This page tracks a search among 15 crystals of space group P-4m2 that contain carbon. The goal is an elastic constant C33 of 131 GPa, give or take 10 GPa. Candidates are calculated one by one with MACE-MPA-0 in MACE.

We already have formation energies for all candidates from earlier calculations. They are listed below.

```
candidate	formation energy (eV/atom)
V3Ga2Fe3C2	-0.20
NbSnC2	0.47
ZrSnC2	0.43
Mg2Co3Ni3C2	-0.10
Mg2Co3Cu3C2	0.10
NbSiC2	0.14
Cr3Ga2Fe3C2	-0.06
WGeC2	0.54
Ga2Fe3Mo3C2	0.02
Al2CO	-1.34
GeSn2C	0.50
ScZnAlC2	0.23
TaSnC2	0.42
NbSi3C4	-0.07
Mg2Co3Pd3C2	-0.06
```

For crystals of space group P-4m2 that contain carbon, earlier results link formation energy and elastic constant C33. As the formation energy rises, the elastic constant C33 usually falls. The choice follows that link.

For ScZnAlC2, the first candidate, we get 178 GPa.

Since the value is too high, we look for a higher formation energy. NbSnC2 has 0.47 eV/atom. It gives 136 GPa.

With 136 GPa, NbSnC2 is close enough to 131 GPa. We stop here after two runs.